**Which of the crystals of three elements has the density I need**

The question is which of 9 crystals of three elements has a density of 4.40 g/cm³, within 0.08 g/cm³. I calculated candidates one at a time using LDA+U in GPAW 26.7.0. This table gives the mean atomic mass of each candidate, known before the search.

```
candidate         structure  mean atomic mass (u)
LiNiO2               P4/mmm                  24.4
LaScO3     cubic perovskite                  46.4
LiVO3                   R-3                  21.2
ScFeO3                 P4mm                  29.8
LiTiO2               P4/mmm                  21.7
YVO4               I4_1/amd                  34.0
LiCoO2                 R-3m                  24.5
LaTiO3     cubic perovskite                  47.0
GaCuO2             P6_3/mmc                  41.3
```

Earlier results for crystals of three elements show that those with a higher mean atomic mass mostly have a higher density. I used this to guide the choice.

1. I began with ScFeO3 and got 4.27 g/cm³.
2. To bring the value up I chose YVO4, with a higher mean atomic mass (34.0 u). It gives 4.45 g/cm³.

This crystal fits the target within the tolerance, and I stopped the search after two runs.